## Selecting from crystals of three elements by minimum direct gap

Target: a minimum direct gap of 1.813 eV within 0.070 eV, among 11 crystals of three elements. Each candidate is calculated in turn with B3LYP in PySCF 2.15.1. Crystal structures relaxed with PBE before these calculations.

Already known mean atomic mass per candidate:

```
candidate              mean atomic mass (u)
Cd2SeS (P6_3mc)                          84
Al2AsP (P3m1)                            40
B4P3N (Pmm2)                             19
Pb2TeSe (R-3m)                          155
GaAlAs2 (P-4m2)                          62
SiGeO4 (F-43m)                           27
Ga4As3P (P-43m)                          67
HfPtGe (half-Heusler)                   149
Al4AsP3 (Amm2)                           34
Cd3HgTe4 (Pm)                           131
TiPtGe (half-Heusler)                   105
```

Previous results for crystals of three elements mostly pair a higher mean atomic mass with a smaller minimum direct gap, and candidates are chosen accordingly.

First candidate: Al2AsP, 3.220 eV. The value is above the target, so the next candidate has a higher mean atomic mass. This is Cd2SeS (84 u), which gives 1.783 eV. Close enough to 1.813 eV, so this is the crystal sought.